Given 11 crystals of space group I4/mmm that contain silicon, we look for one whose maximum zone-centre phonon frequency without LO shift equals 569 cm⁻¹ within 10 cm⁻¹, calculating candidates one by one with PBEsol in the unnamed code.

Earlier calculations give the following values of volume per atom for the candidates.

| candidate | volume per atom (Å³) |
|---|---|
| Ba2SiO4 | 13.70 |
| WSi2 | 13.36 |
| TiCo2Si2 | 12.46 |
| NiRu2Si6 | 14.17 |
| HfRu2Si2 | 15.17 |
| SiPb2O4 | 12.74 |
| Co2Ni3Si10 | 12.71 |
| Ca2SiO4 | 10.51 |
| CeCo2Si2 | 14.65 |
| NiIr2Si6 | 14.48 |
| ThNi2Si2 | 15.48 |

In earlier results for crystals of space group I4/mmm that contain silicon, crystals with a larger volume per atom mostly have a lower maximum zone-centre phonon frequency without LO shift. This rule, which applies to crystals of space group I4/mmm that contain silicon, directs the search.

For Co2Ni3Si10, the first candidate, the calculation gives 429 cm⁻¹. The result falls short of the target. We therefore choose Ca2SiO4, whose volume per atom is smaller (10.51 Å³), and obtain 737 cm⁻¹. The result exceeds the target. We therefore choose TiCo2Si2, whose volume per atom is larger (12.46 Å³), and obtain 563 cm⁻¹. At 563 cm⁻¹, TiCo2Si2 fulfils the condition, and the search is complete after three runs.